# Finding the share of Zr replaced by Sn at which Zr3HfO8 (C2/m) reaches a target band gap

In this protocol the share of Zr replaced by Sn is varied until the band gap of Zr3HfO8 (C2/m), calculated with PBE in CP2K, matches 2.379 eV within 0.070 eV. Only the settings 0, 33.3, 66.7 and 100 % are admissible in the runs, which means that the search proceeds over these values alone.

Starting at 66.7 %, we obtain 2.159 eV. Because the value is too low and the direction of the change is not yet known, a second calculation is carried out at 0 %, giving 3.505 eV. Because the runs at 0 % and 66.7 % fall on either side of the target, the next calculation is placed at 33.3 %, between them, and yields 2.340 eV. That is close enough to the target, so the search stops at this point, having taken three runs. Interpolation between the results places the exact value of 2.379 eV at about 32.2 %.